**Effect of biaxial strain in the (010) plane on the mean nearest-neighbour distance of Mg2ZnO3 (C2/m), with a target value in view**

At which biaxial strain in the (010) plane does the mean nearest-neighbour distance of Mg2ZnO3 (C2/m) reach 2.10 Å, within 0.01 Å? I answer this with rigid-ion Morse calculations in LAMMPS. Runs are available at -3, -2, -1 and 0 % and at no other settings.

My first run is at −1 %. It gives 2.08 Å. Result so far: too low. It is known that stretching a crystal usually moves its atoms apart, which points to 0 %. That run gives 2.10 Å. It matches the target of 2.10 Å within the tolerance. Search complete.